Calculations with HSE06 in the unnamed code are carried out at several values of the biaxial strain in the (001) plane until the band gap of CuAg2C3S3N3 (Cm) lies within 0.01 eV of 3.17 eV. Results can be obtained at 0, +1.2, +2.4 and +3.6 % and at no other setting.

The first calculation, at 0 %, yields 3.27 eV. At the extreme setting used first, the value was too high. This leaves only the settings on one side to be tried. The run at +2.4 % gives 3.20 eV. The straight line through the two most recent results meets the target at about +3.4 %. The nearest possible setting is +3.6 %, and it gives 3.17 eV. This falls within the tolerance of the target, so the search ends.

The complete sequence of runs is tabulated below.

```
strain (%)  band gap (eV)
0                    3.27
2.4                  3.20
3.6                  3.17
```